The aim here is to find the strain along [100] under uniaxial stress at which CuSnO2 (P4mm) has a uniaxial stress of 2.283 GPa, within 0.400 GPa. The calculations use LDA in CP2K 2026.2. Runs exist for -3, -1.5, +1.5 and +3 % and for no other settings.

The search begins at +3 %, with a result of 3.937 GPa.
So far the result is too high. We know that more stretching needs more tensile stress, so the search moves to -1.5 %. That run gives -2.195 GPa.
Going by a straight line through the last two runs, the target should be at about +1.8 %. Running at the nearest setting, +1.5 %, gives 2.135 GPa.
That result is within the tolerance, which ends the search.